To find the share of Se replaced by S at which MgSe (zinc blende) has a longitudinal speed of sound of 5.44 km/s (within 0.09 km/s), I ran r2SCAN calculations in VASP 6.6.1. The set of possible settings is fixed: 0, 25, 50 and 100 %.

Starting at 100 %, the result is 6.58 km/s. The opening run was at the limit of the settings and gave too high a value. All other settings are therefore on the same side, and 50 % came next. It returned 5.47 km/s. The value is acceptably close to 5.44 km/s, so no further runs are needed.